**Control of the density of Fe5Co3Pt2 (P4/mmm) by biaxial strain in the (001) plane**

PBEsol calculations with VASP 6.6.1 locate the biaxial strain in the (001) plane giving Fe5Co3Pt2 (P4/mmm) a density of 11.866 g/cm³ (tolerance 0.020 g/cm³). The accessible settings are restricted to -3, -2, -1 and 0 %.

At 0 %, the result is 11.754 g/cm³.

With the value too low, the next step follows from physics: stretching a crystal usually lowers its density. Hence -2 %, giving 11.911 g/cm³.

A straight line through the last two runs reaches the target at about -1.4 %. The nearest available setting, -1 %, gives 11.826 g/cm³.

No setting meets the target of 11.866 g/cm³. It lies between the results for the neighbours -2 % and -1 %, both outside tolerance. -1 % comes closest, at 11.826 g/cm³, and a straight line between the two gives about -1.5 %.